The aim is to find which of 14 oxygen vacancies has a defect formation energy of 4.347 eV to within 0.100 eV. Candidates are taken one at a time and calculated with PBEsol in Quantum ESPRESSO 7.5. From earlier calculations, the outward shift of the neighbours of each candidate is already known. The values are listed below.

```
candidate  crystal structure                                                     defect  mean outward shift of neighbours (Å)
RuWO4                   Cmmm         O vacancy (next to 2 Ru and 1 W), cell of 23 atoms                                 −0.03
PtRhO4                  Cmmm        O vacancy (next to 2 Pt and 1 Rh), cell of 23 atoms                                 −0.05
Ti3NbO8                 Pmm2                  O vacancy (site 6 of 6), cell of 23 atoms                                  0.02
ScTaPb2O6               Amm2  O vacancy (next to 1 Pb, 1 Sc and 1 Ta), cell of 29 atoms                                 −0.03
KPd2O3                  R-3m                                O vacancy, cell of 23 atoms                                 −0.08
TiGeO4                  Cmmm        O vacancy (next to 2 Ge and 1 Ti), cell of 23 atoms                                  0.01
LiNbO3                   R-3                                O vacancy, cell of 39 atoms                                  0.12
ZrHfTi2O8                 P2                  O vacancy (site 2 of 4), cell of 23 atoms                                 −0.06
AlGa2InO6                 Cm        O vacancy (next to 1 Ga and 2 In), cell of 29 atoms                                 −0.24
MgGeO3                  C2/m        O vacancy (next to 3 Ge and 1 Mg), cell of 29 atoms                                 −0.07
MgZn2O3                 P3m1                  O vacancy (site 6 of 6), cell of 35 atoms                                 −0.22
NaLiNb2O6                 R3                  O vacancy (4-fold site), cell of 39 atoms                                  0.03
Li2SiO3               Cmc2_1                  O vacancy (4-fold site), cell of 35 atoms                                 −0.19
CaCuO2                P4/mmm                                O vacancy, cell of 31 atoms                                 −0.06
```

Among oxygen vacancies, a larger outward shift of the neighbours mostly goes with a higher defect formation energy, according to earlier results. This guided which candidate to try next. We start with the O vacancy in CaCuO2, which gives 2.518 eV. The last result falls short, so we go to the O vacancy in NaLiNb2O6, where the outward shift of the neighbours is larger (0.03 Å). The calculation gives 5.842 eV. Since the value is too high, the next choice is the O vacancy in PtRhO4, with a smaller outward shift of the neighbours of −0.05 Å. Its result is 2.653 eV. To bring the value up, we take the O vacancy in Ti3NbO8, which has a larger outward shift of the neighbours (0.02 Å). This gives 5.410 eV. The result is above the target. We therefore pick the O vacancy in RuWO4, whose outward shift of the neighbours is smaller at −0.03 Å, and obtain 4.227 eV. Too low, so we move to a larger outward shift of the neighbours. The candidate the O vacancy in TiGeO4 has 0.01 Å and gives 4.348 eV. Since this crystal meets the target, we stop here.